### Searching crystals of three elements for a crystal with the wanted minimum direct gap

Which of 12 crystals of three elements has a minimum direct gap of 2.188 eV, to within 0.100 eV? I answer it with r2SCAN+D3(BJ)-ATM in the unnamed plane-wave code, one candidate after another. Earlier calculations give the mean nearest-neighbour distance for each candidate, listed below.

| candidate | structure | mean nearest-neighbour distance (Å) |
|---|---|---|
| LiAlO2 | P4_12_12 | 1.80 |
| ScAlO3 | R-3c | 1.91 |
| AlInAs2 | P3m1 | 2.51 |
| AlAgSe2 | P6_3/mmc | 2.48 |
| AlAgS2 | P6_3/mmc | 2.36 |
| GaAlAs2 | P3m1 | 2.44 |
| KAlO2 | P4_12_12 | 1.99 |
| AlBAs2 | P3m1 | 2.21 |
| SrTiO3 | cubic perovskite | 2.11 |
| Rb2PtCl6 | Fm-3m | 2.59 |
| LaAlO3 | R-3c | 2.02 |
| AlAgO2 | P6_3/mmc | 1.96 |

Earlier results for crystals of three elements show that those with a larger mean nearest-neighbour distance mostly have a smaller minimum direct gap, and I use that to guide the choice. ScAlO3 goes first, at 4.521 eV. Too high, so I move to a larger mean nearest-neighbour distance. AlAgS2 has 2.36 Å and comes out at 2.245 eV. It falls within the tolerance, so this crystal is the one, found after two runs.